We wanted to find the thickness of a film with (110) faces at which CaHF (half-Heusler) had a minimum direct gap of 5.298 eV, give or take 0.005 eV. For that we ran HSE06@PBE in GPAW. The structures we used had already been relaxed with PBE, a different method from the one used here. Only the settings 5.8, 7.7, 9.7 and 11.6 Å are admissible for the calculations.

We started at 5.8 Å and got 5.197 eV. That first run, at the outermost setting, gave a value that was too low. Nothing lay past it, so we went the other way to 9.7 Å, and the result was 5.279 eV. The last change helped but fell short, so the next run went further, at 11.6 Å, and gave 5.296 eV. That landed within the tolerance, which ended the search.

The runs we described are gathered here in the order in which we carried them out.

| thickness (Å) | minimum direct gap (eV) |
|---|---|
| 5.8 | 5.197 |
| 9.7 | 5.279 |
| 11.6 | 5.296 |